### Search over biaxial strain in the (0001) plane for a set mean nearest-neighbour distance of GaIn3O6 (R3)

Question: at which biaxial strain in the (0001) plane does the mean nearest-neighbour distance of GaIn3O6 (R3) reach 2.0602 Å, within 0.0010 Å? Calculations with PET-OMat-S in UPET 0.3.1 are used to find out. The available settings are -3, -2, -1 and 0 %, and no others can be run.

First run at 0 %: 2.0781 Å.

Current value too high. As stretching a crystal usually moves its atoms apart, -1 % is the setting to try now. It gives 2.0685 Å.

A straight line through the last two runs reaches the target at about -1.9 %. The nearest available setting is -2 %, which gives 2.0597 Å.

That is within the tolerance of the target, so the search stops here.